Finding the right share of Ga replaced by Al for the band gap of GaAs (zinc blende)

Our aim was to tune the share of Ga replaced by Al until the band gap of GaAs (zinc blende) came within 0.020 eV of 1.467 eV. All runs were done in VASP with r2SCAN. The calculations could be done at 0, 25, 50, 75 and 100 % only.

The first run, at 25 %, gives 1.290 eV.

Since this is too low and we do not yet know which way the value changes, we also ran 50 %, which gives 1.454 eV.

This meets the target of 1.467 eV within the tolerance, which ends the search.